Sought is the one among 9 crystals of space group F-43m whose formation energy equals -0.5142 eV/atom within 0.1000 eV/atom. Each candidate is calculated in turn with SevenNet-l3i5 using SevenNet.

Earlier calculations give the following values of mean nearest-neighbour distance for the candidates.

\begin{tabular}{lr}
\hline
candidate & mean nearest-neighbour distance (Å) \\
\hline
MgIn4CdO8 & 2.1594 \\
InCuPtSn & 2.8817 \\
LiMgPtSn & 2.8140 \\
BaSrZrNbO6 & 2.2395 \\
BaSrTiNbO6 & 2.1868 \\
AlMo4S8 & 2.3285 \\
V4AlTe8 & 2.6608 \\
BaSrHfNbO6 & 2.2373 \\
KLiTaNbO6 & 2.1662 \\
\hline
\end{tabular}

For crystals of space group F-43m, earlier results point to a trend: a larger mean nearest-neighbour distance mostly comes with a higher formation energy. The choice of candidates follows it. First comes MgIn4CdO8, whose formation energy comes out as -1.6644 eV/atom. With the value below the target, AlMo4S8 is tried next for its larger mean nearest-neighbour distance of 2.3285 Å. The result is -0.8527 eV/atom. For V4AlTe8, chosen for its larger mean nearest-neighbour distance of 2.6608 Å after a result that was too low, the calculation gives -0.4012 eV/atom. In total, three runs were made. The results of those runs and the rule used to choose candidates suggest that the wanted crystal should have a mean nearest-neighbour distance from 2.3285 Å to 2.6608 Å. No candidate left untried lies in that range. The closest result was -0.4012 eV/atom, for V4AlTe8.